The task is to find which of 9 films that contain cobalt has a maximum atomic spin moment of 1.74 μB, within 0.07 μB. The maximum atomic spin moment is computed with vdW-DF2 in SIESTA, one candidate at a time. Keep in mind that the geometries come from an earlier relaxation with PBEsol.

The densities of states near the Fermi level of the candidates, known from earlier calculations, are as follows:

| candidate | crystal structure | film | DOS within 0.2 eV of the Fermi level (states/eV per atom) |
|---|---|---|---|
| Mn2CoPd(110) | P4/mmm | 8.3 Å | 0.86 |
| CoRh(10-10) | NiAs type | 9.0 Å | 1.43 |
| Fe2CoNi(110) | Pmmm | 8.1 Å | 1.05 |
| MnCo2Si(110) | Heusler | 7.9 Å | 0.67 |
| Co4Ni(100) | C2/m | 10.6 Å | 1.11 |
| CoNiPd(11-20) | P3m1 | 5.2 Å | 1.16 |
| Co2Ni(0001) | CdI2 type | 18.0 Å | 1.07 |
| Co2Ni3(0001) | – | 10 Å, Co at the surface | 1.36 |
| Co3Ni2Ru(11-20) | P3m1 | 7.6 Å | 1.39 |

In earlier results for films that contain cobalt, candidates with a higher density of states near the Fermi level mostly showed a smaller maximum atomic spin moment. That trend guides the selection here.

1. The first candidate is Fe2CoNi(110), and its maximum atomic spin moment comes out at 2.79 μB.
2. Too high. We move to a crystal with a higher density of states near the Fermi level, namely Co2Ni3(0001) (1.36 states/eV per atom), which gives 1.73 μB.

That meets the requirement, and this crystal is the one the search was after. The search took two runs.